Finding the share of In replaced by Al that gives Ga5In3As8 (Cm) a target formation energy

We want to find the share of In replaced by Al at which Ga5In3As8 (Cm) has a formation energy of -0.30 eV/atom, to within 0.01 eV/atom, using LDA in CP2K. The settings open to us are 0, 33.3, 66.7 and 100 %, and no runs are possible in between.

Starting from 66.7 %, the result is -0.35 eV/atom.

The value is too low, and one run cannot show which direction helps, so we add a run at 33.3 %, giving -0.30 eV/atom. This lies within the tolerance of the target, so the search ends here, after two runs.